Here we search 8 crystals of space group I4/mmm for a volume per atom of 24.256 Å³, to within 0.700 Å³. Each candidate is calculated in turn with PBE+D3(BJ), using Quantum ESPRESSO.

Each candidate's mean atomic mass is already available. Here they are.

```json
[
  {"candidate": "CaSe2", "mean atomic mass (u)": 66.01},
  {"candidate": "BaSe2", "mean atomic mass (u)": 98.42},
  {"candidate": "PbF4", "mean atomic mass (u)": 56.64},
  {"candidate": "LaI2", "mean atomic mass (u)": 130.90},
  {"candidate": "Zn3Pb2P2O2", "mean atomic mass (u)": 78.28},
  {"candidate": "Ga5Te3S2", "mean atomic mass (u)": 79.55},
  {"candidate": "MgIn3", "mean atomic mass (u)": 92.19},
  {"candidate": "Sr2CdCu2Bi2O8", "mean atomic mass (u)": 64.05}
]
```

The choice is guided by a trend seen earlier for crystals of space group I4/mmm: those with a higher mean atomic mass tend to have a larger volume per atom.

Candidate one is BaSe2, and it gives 32.041 Å³.

The result is above the target. Moving to a lower mean atomic mass, we try Zn3Pb2P2O2 (78.28 u), which gives 16.424 Å³.

Using a linear estimate, a mean atomic mass of about 88.38 u should hit the target. The best match left is MgIn3, with 92.19 u, and its result is 24.043 Å³.

This crystal meets the target, so the search is done.